The aim here is to find the biaxial strain in the (10-10) plane that gives Ga5InN6 (P31m) a band gap of 1.60 eV, within 0.02 eV. All runs use RPBE, in SIESTA. All structures had first been relaxed with PBEsol. The calculations cover only the settings -2, -1, 0, +1 and +2 %.

A first run is made at −1 %. The result is 1.66 eV. This is above the target. A second run, at 0 %, is needed to find the direction. It gives 1.60 eV. This is within the tolerance. The search ends here.